**Picking a crystal by its minimum optical phonon frequency: a look at crystals of space group R3m that contain arsenic**

The search is for one of 9 crystals of space group R3m that contain arsenic with a minimum optical phonon frequency of 81.30 cm⁻¹, give or take 2.00 cm⁻¹. Each candidate is calculated in turn with PBEsol in Quantum ESPRESSO 7.5.

The bulk modulus of every candidate is known from previous calculations. Here they are:

```
candidate	bulk modulus (GPa)
Al7As6P	74
In4SbAs2P	54
InCdAsS	58
AlBAs2	91
AlGaSbAs	59
AlBBiAs	73
Ga4SbAs2P	66
Al2SbAs	61
Al4SbAs2P	69
```

For crystals of space group R3m that contain arsenic, earlier results show that bulk modulus and minimum optical phonon frequency tend to rise together: a higher bulk modulus mostly means a higher minimum optical phonon frequency. We use this to pick the next candidate. The first candidate is In4SbAs2P, with a minimum optical phonon frequency of 29.19 cm⁻¹. That falls short of the target, which points to a higher bulk modulus. The choice is AlBAs2, with a bulk modulus of 91 GPa, and it comes out at 85.24 cm⁻¹. That is too high, so the next pick has a lower bulk modulus: Al7As6P, at 74 GPa. It gives 40.65 cm⁻¹. The trail ends here without a match. The pattern in the data points to a bulk modulus somewhere between 74 GPa and 91 GPa, but no candidate that is still untested lies in that range. Of the crystals we did try, AlBAs2 came nearest, with 85.24 cm⁻¹.